**Strain along [010] under uniaxial stress required for a target band gap in GaTlSe2 (I222)**

The question considered is which strain along [010] under uniaxial stress brings the band gap of GaTlSe2 (I222) to 0.43 eV, with a tolerance of 0.01 eV. It is answered by PBE calculations in VASP 6.6.1. The search is restricted to the computed settings, namely 0, +1, +2 and +3 %.

A first calculation at 0 % gives 0.29 eV. A value that is too low at the outermost setting leaves only one direction open. This was the outcome of the first run, and the search continued with +1 %, which gave 0.34 eV.

On a straight line through the last two results, the target lies at approximately +2.8 %. At +3 %, the closest available setting, the value is 0.43 eV. The result is close enough to 0.43 eV, so no further runs are needed. The search took three runs.